# Progress on screening crystals that contain cobalt by net spin moment per atom

The aim here is to find, among 13 crystals that contain cobalt, one with a net spin moment per atom of 0.66 μB to within 0.06 μB. Each candidate gets its own PBE calculation in GPAW 26.7.0, one after the other. Earlier calculations already give the density of states near the Fermi level of each candidate, listed below.

| candidate | structure | DOS within 0.2 eV of the Fermi level (states/eV per atom) |
|---|---|---|
| MnCoNi2B2 | Fmm2 | 0.85 |
| Fe2Co2Ni | C2/m | 0.93 |
| FeCo2Ni | C2/m | 1.06 |
| CoGe2 | CdI2 type | 0.70 |
| TiAl2Co | P3m1 | 0.76 |
| YCo4Si | P-6m2 | 1.16 |
| Al3CoAg2 | P3m1 | 0.53 |
| In2CoNi | P4/mmm | 0.55 |
| Co3Cu2Ru | P3m1 | 0.91 |
| TaCo6Mo | P4/mmm | 0.92 |
| Co3PtSi4 | P4mm | 0.80 |
| VCo2Si | Heusler | 0.83 |
| CoNiCu2 | P3m1 | 0.95 |

Among crystals that contain cobalt, a higher density of states near the Fermi level has mostly gone with a larger net spin moment per atom in earlier results, so that is our guide here.

1. Starting with TiAl2Co, we get a net spin moment per atom of 0.15 μB.
2. The result is below the target, so the next pick has a higher density of states near the Fermi level. That is TaCo6Mo, with 0.92 states/eV per atom, and it gives 0.13 μB.
3. The rule of thumb did not hold for TaCo6Mo, whose result is further from the target. Other factors besides the density of states near the Fermi level play a part, so we keep going. Since we fell short, the next candidate is YCo4Si, whose density of states near the Fermi level is higher at 1.16 states/eV per atom. It comes out at 0.67 μB.

So this is the crystal we were looking for, and the search ends after three runs.